The exercise asked which of 13 single layers had an electron affinity of 5.5 eV, within 0.1 eV. The electron affinity was calculated with rSCAN in GPAW, one candidate at a time. The structures used here had first been relaxed with a different method, PBE+D3(BJ). Before the search, we gathered the band gap of each candidate from earlier calculations:

| candidate | band gap (eV) |
|---|---|
| MgI2 | 4.23 |
| PtS2 | 2.01 |
| WSe2 | 1.78 |
| NiBr2 | 1.77 |
| LiCuBr2 | 2.84 |
| PtO2 | 1.99 |
| HfSe2 | 1.19 |
| YIO | 3.94 |
| VS2 | 0.46 |
| CdCl2 | 4.56 |
| ZrSnS4 | 0.59 |
| ZrHf3Se4S4 | 0.91 |
| MoS2 | 1.86 |

Earlier data on single layers showed a larger band gap mostly paired with a smaller electron affinity. The next candidate was chosen with this in mind.

1. The first candidate was PtS2, whose electron affinity came out as 4.7 eV.
2. The value lay below the target, so the search moved to a smaller band gap. For HfSe2, with 1.19 eV, the calculation gave 5.5 eV.

This crystal met the target within the tolerance, and the search ended after two runs.